## A crystal with a chosen minimum direct gap among crystals of space group Cm

The task is to find, among 9 crystals of space group Cm, a crystal whose minimum direct gap is 1.8 eV within 0.1 eV. Calculations with PBEsol in SIESTA treat one candidate after another. Known from earlier work, the formation energy of each candidate is shown below.

| candidate | formation energy (eV/atom) |
|---|---|
| Hf2SnPb3O9 | −2.36 |
| Zr2SnPb3O9 | −2.31 |
| Mg6Te3SeS2 | −1.07 |
| Ti2SnPb3O9 | −2.22 |
| Al2InN3 | −1.09 |
| Cd4TeSe3 | −0.43 |
| AlIn4P5 | −0.26 |
| Ga4SbAs2P3 | −0.13 |
| Al2AsN | −0.84 |

Previous work on crystals of space group Cm shows that their formation energies and minimum direct gaps mostly move in opposite directions, which guides the selection.

The first candidate is Ga4SbAs2P3, with a minimum direct gap of 0.6 eV. The result is below the target. We turn to Al2InN3, whose formation energy is lower at −1.09 eV/atom, and obtain 1.8 eV. The search stops here, since this crystal meets the requirement. It took two runs.